## Finding the pressure at which HfWCN (R3m) reaches a target lattice parameter a

The question addressed here is which pressure brings the lattice parameter a of HfWCN (R3m) to 3.1298 Å, to within 0.0020 Å, and it is answered by a series of MACE-MPA-0 calculations with MACE. The setup permits computations at 0, 5, 10 and 15 GPa, and no further settings are included in the series.

At 0 GPa, the starting point of the search, the result is 3.1458 Å. As the current result is too high and pressure usually shortens the lattice parameters, the search continues on the side this indicates, with 10 GPa. That run gives 3.1145 Å. Fitting a straight line to the last two results suggests a setting of about 5.1 GPa. The run at 5 GPa, which is closest to this estimate, gives 3.1295 Å. Since this falls inside the tolerance, the search ends, after three runs in total.